The aim was to find the biaxial strain in the (100) plane for which the shear modulus of B3PN2 (I-4m2) equals 267 GPa within 1 GPa. All runs used PBEsol in Quantum ESPRESSO. Calculations are available only at the following settings: -2, -1, 0, +1 and +2 %.

We began at 0 %, which yields 254 GPa. As the result lies below the target and a single run does not indicate which way to proceed, we tried +2 %, which gives 238 GPa. A linear estimate from the last two results places the target near -1.6 %. At the closest available setting, -2 %, we obtain 267 GPa. This agrees with the target of 267 GPa within the tolerance, and the search ends after three runs.